Here the goal is a mean nearest-neighbour distance of 2.356 Å for Hf3CoRu2B3 (Amm2), to within 0.001 Å, by adjusting the biaxial strain in the (100) plane. I did the calculations with PBEsol in VASP 6.6.1. For this I'm restricted to runs at -1, 0, +1 and +2 %.

At 0 % the first calculation gives 2.341 Å. So far the value is too low. We know that stretching a crystal usually moves its atoms apart, so the next setting I tried was +1 %. It gave 2.348 Å. The straight line through the last two results hits the target around +2.1 %. The closest setting is +2 %, and that gives 2.356 Å. That meets the target: at +2 % I get 2.356 Å, after three runs in total.